## Finding the strain along [111] under uniaxial stress at which NaCl (rock salt) reaches a target uniaxial stress

I looked for the strain along [111] under uniaxial stress that brings the uniaxial stress of NaCl (rock salt) to 1.0 GPa, within 0.1 GPa, using PBEsol in VASP and trying one setting after another. I should add that I can only run the calculations at -3, -1.5, +1.5 and +3 % and at nothing in between.

I started at +1.5 % and got 0.5 GPa.

The value so far was too low, and since more stretching needs more tensile stress, the next setting had to lie on the side that corrects this. I chose +3 %, which gave 1.0 GPa. Since this lies within the tolerance, the search was complete after two runs.